The question is which of 9 crystals of space group Ima2 has a Debye temperature equal to 249.02 K to within 10.00 K. Candidates are calculated one after another with PET-OMat-S, using UPET.

The following table gives the mean atomic mass of every candidate, which is available in advance.

| candidate | mean atomic mass (u) |
|---|---|
| InBAsP | 58 |
| CoSnPb | 128 |
| HfMoSi | 101 |
| CoNiB | 43 |
| HfWSi | 130 |
| Li2AlGaGe2 | 43 |
| NbCoMo | 83 |
| FeNiB | 42 |
| InCuSe2 | 84 |

Earlier results for crystals of space group Ima2 show that those with a higher mean atomic mass mostly have a lower Debye temperature. This guides the choice of candidates.

1. Run 1, CoNiB: 580.10 K.
2. The value is too high. CoSnPb, with its higher mean atomic mass of 128 u, is calculated next and yields 227.22 K.
3. The value is too low. HfMoSi, with its lower mean atomic mass of 101 u, is calculated next and yields 372.01 K.

The search ends here without a candidate. According to the rule that guided it and the values computed so far, the wanted crystal would have a mean atomic mass from 101 u to 128 u, and none of the candidates not yet computed lies in that interval. Of the crystals computed, CoSnPb came closest, at 227.22 K.